We search for the biaxial strain in the (0001) plane that brings the strain normal to the plane of Co3Ir (P-6m2) to -0.581 % within 0.100 %, using PBEsol in GPAW 26.7.0. Runs are available at -2, -1, +1 and +2 % and at no other setting.

A first calculation at +2 % gives -1.300 %. With the value too low, the study turns to the side that the physics favours, because a crystal that is stretched in a plane usually gets thinner across it. It runs -1 % and obtains 0.618 %. A straight line through the last two runs reaches the target at about +0.9 %. The nearest available setting, +1 %, gives -0.636 %. The result lies within the tolerance, which ends the search after three runs.

The next table gives each run from the description above in its original order.

```
strain (%)  normal strain (%)
2                      -1.300
-1                      0.618
1                      -0.636
```